We seek the pressure for which the density of SrO (rock salt) equals 5.3 g/cm³ within 0.1 g/cm³. The calculations are done with rigid-ion Morse using LAMMPS. Only the settings 0, 5, 10 and 20 GPa were available for the runs.

The starting point is 10 GPa. It gives 5.6 g/cm³. The value obtained so far is too high. Since pressure raises the density, the search moves to 0 GPa. This run gives 5.1 g/cm³. The last two runs suggest, on a straight line, a setting of about 4.0 GPa. The closest available choice is 5 GPa, which gives 5.3 g/cm³. The result falls within the tolerance. In total, the search took three runs.